At which biaxial strain in the (0001) plane would the band gap of YAlO3 (R32) come to 6.2 eV, within 0.1 eV? This was determined by HSE06@PBE calculations in GPAW. Structural relaxation had been done earlier with r2SCAN, and those structures were used as input. Runs were possible only at the following settings: -2, -1, 0, +1 and +2 %.

At +2 %, the first run gave 5.6 eV. A value that was too low came from the first run, which had used the setting at the end of the range. The search therefore continued with +1 % on the only side left, and this run gave 5.8 eV. The last two runs, joined by a straight line, pointed to about -1.0 %. At -1 %, the closest available setting, the result was 6.2 eV. This met the tolerance, and no further runs were needed. In total, three runs were made.